**Selection of crystals that contain silicon by band gap**

Among 9 crystals that contain silicon, one is sought whose band gap lies within 0.20 eV of 3.37 eV. Candidates are calculated one after the other, using G0W0@PBE in VASP 6.6.1. Before these calculations, each structure had been relaxed with PBE.

The table below gives the known mean atomic mass of every candidate.

```
candidate	structure	mean atomic mass (u)
ZrSiO4	Cmmm	31
HfSi5C6	P3m1	33
HfSiO4	I-4m2	45
Si2Ge3Sn	I-4m2	65
TiSiO4	I4_1md	23
Ti2NiPtSi2	P-4m2	68
Si3Sn	P-4m2	51
TiSiO4	P-42_1m	23
YScSiGeO7	P1	32
```

The choice is guided by earlier results for crystals that contain silicon. In these, a higher mean atomic mass mostly comes with a smaller band gap. The first run is for Si3Sn. Its band gap is 0.60 eV. Below the target. The search turns to ZrSiO4, whose mean atomic mass is 31 u, a lower value. Its result is 3.13 eV. The result is below the target. The next candidate should have a lower mean atomic mass. TiSiO4 (I4_1md), at 23 u, gives 3.28 eV. The crystal meets the target. No further candidates are needed.